## Identifying a crystal with a specified formation energy among crystals that contain magnesium

This section searches 15 crystals that contain magnesium for a formation energy of -2.31 eV/atom, with a tolerance of 0.07 eV/atom. The formation energy of each candidate is computed in turn with VASP at the SCAN+rVV10 level.

From earlier calculations, the mean nearest-neighbour distance of each candidate is known. The values are given in the following table.

```
candidate,mean nearest-neighbour distance (Å)
Mg2TeSe (I-42d),2.626
MgCd3Se2S2 (R3m),2.549
MgTiPt2 (P4/mmm),2.715
MgHfO3 (R-3),2.014
Mg4Te3S (Cm),2.618
MgZn3Se4 (P-4m2),2.460
Mg2GeSnO6 (C2/m),1.977
Mg2GeSnAs2P2 (C2),2.435
Mg2TeS (Cm),2.536
MgHfN2 (I4_1/amd),2.181
MgSn2S3 (Immm),2.699
MgCd2S3 (Immm),2.652
Ca2MgPN (P4/mmm),2.400
MgHfN2 (P3m1),2.063
MgHg3Se2S2 (R3m),2.560
```

Among crystals that contain magnesium, a larger mean nearest-neighbour distance has mostly gone together with a higher formation energy in earlier results, and the choice was made accordingly.

The search begins with MgHg3Se2S2, which gives -0.52 eV/atom. The value exceeds the target. Next is Mg2GeSnO6, whose mean nearest-neighbour distance is smaller, at 1.977 Å. The result is -2.29 eV/atom. With this result the search is complete: this crystal is the one required.